Finding a wanted formation energy among crystals that contain iridium

Target: a formation energy of -1.477 eV/atom, within 0.050 eV/atom. The candidates are 9 crystals that contain iridium. Their formation energy is calculated one by one with vdW-DF-cx in SIESTA.

The mean nearest-neighbour distance of every candidate is known from earlier calculations. It is listed below.

```
candidate   structure  mean nearest-neighbour distance (Å)
Lu4Ag2AuIr       R-3m                               2.9268
NbPtIrMo5        Pmm2                               2.5512
KLuIrO4          I4mm                               2.0710
Na4IrRuO6          C2                               2.1176
NbPtIrW5         Pmm2                               2.5680
NiPdIr2Ge4         Pm                               2.4457
Ni2IrSi2Ge         Pm                               2.3878
Al3Cu3Ir2        C2/m                               2.4732
TaIrWMo         F-43m                               2.7368
```

Among crystals that contain iridium, a larger mean nearest-neighbour distance mostly goes with a higher formation energy. Earlier results show this. The choice of candidate follows from it.

NbPtIrMo5 is calculated first. Its formation energy is -0.151 eV/atom.

That is too high. The next candidate has a smaller mean nearest-neighbour distance. It is KLuIrO4, with a mean nearest-neighbour distance of 2.0710 Å. It gives -1.940 eV/atom.

The last two results define a straight line. It reaches the target at a mean nearest-neighbour distance of roughly 2.1953 Å. Na4IrRuO6, at 2.1176 Å, is the nearest remaining crystal. It yields -1.462 eV/atom.

The match is found. The search ends here, after three runs.